Target: a band gap of 6.26 eV, within 0.20 eV. Candidates: 13 crystals that contain lithium. Each is calculated in turn with PBEsol in VASP 6.6.1.

Input data: the mean nearest-neighbour distance of each candidate, from earlier calculations.

```
candidate	structure	mean nearest-neighbour distance (Å)
SrLi3	Cu3Au type	3.5155
BaLiTeF	P4/nmm	2.7047
KLi6Sc	R-3m	3.0011
Li2SO4	Cmcm	1.6317
LiCdAg2	Heusler	2.8007
Li3Ga2Ag3	P-6m2	2.7652
LiPt2S3	R-3m	2.4150
Li6FePb2	P-62m	2.8169
NaLiCu2Se2	P4mm	2.6048
NaLiV2O6	C2/c	1.7807
LiAlCd2Te4	I-42m	2.6873
Li4Br3Cl	Pm-3m	2.6664
Cs2LiInI6	P4/mmm	3.0967
```

Guide for the search: earlier results for crystals that contain lithium. In these, the band gap is mostly smaller where the mean nearest-neighbour distance is larger.

The search starts with KLi6Sc. The calculated band gap is 0.00 eV. Since the value is too low, Li2SO4 follows. Its mean nearest-neighbour distance of 1.6317 Å is smaller. The calculation gives 6.15 eV. This is the crystal looked for. The search concludes.